Finding the share of Ga replaced by In that gives Al5Ga3Sb4As4 (Cm) the wanted lattice parameter a

Question: which share of Ga replaced by In brings the lattice parameter a of Al5Ga3Sb4As4 (Cm) to 14.54 Å, within 0.01 Å? We use SevenNet-l3i5+D3(BJ) calculations in SevenNet to find out. Only the settings 0, 33.3, 66.7 and 100 % can be used for the runs.

We start at 100 %. The result is 14.71 Å.

The result of the first run, at an end setting, is too high. This leaves settings on one side only. So 33.3 % is the next choice. It gives 14.54 Å. This lies within the tolerance. The search took two runs.